# Search over pressure for a target lattice parameter a of KLaTi2O6 (Amm2)

This section determines the pressure for which KLaTi2O6 (Amm2) has a lattice parameter a of 7.872 Å, with a tolerance of 0.004 Å. The calculations were done with MACE at the MACE-MPA-0 level. Calculations are available only at the following settings: 0, 2, 4 and 8 GPa.

At 0 GPa, the calculated value is 7.885 Å. Pressure usually shortens the lattice parameters, and the value so far is too high. The next run accordingly uses 4 GPa and yields 7.848 Å. A straight line through the last two points meets the target at about 1.4 GPa, so the next run is at 2 GPa, the nearest available setting. It gives 7.870 Å. This meets the target of 7.872 Å within the tolerance, and the search stops here.